For InNiAg2 (P3m1), the pressure is sought that gives a Fermi velocity of 5.636 ×10⁵ m/s, with a tolerance of 0.006 ×10⁵ m/s. All runs use PBE in Elk. The structures used here come from an earlier relaxation carried out with PBEsol. Calculations can be carried out at the following settings only: 0, 2, 4, 6 and 8 GPa.

Run 1, at 0 GPa, gives 5.540 ×10⁵ m/s. Since the result at the extreme setting was already too low, the search continues on the one remaining side with 4 GPa, which gives 5.602 ×10⁵ m/s. A straight line through the last two runs reaches the target at about 6.2 GPa. The nearest available setting is 6 GPa, which gives 5.633 ×10⁵ m/s. The result agrees with the target of 5.636 ×10⁵ m/s to within the tolerance, so the search is complete after three runs.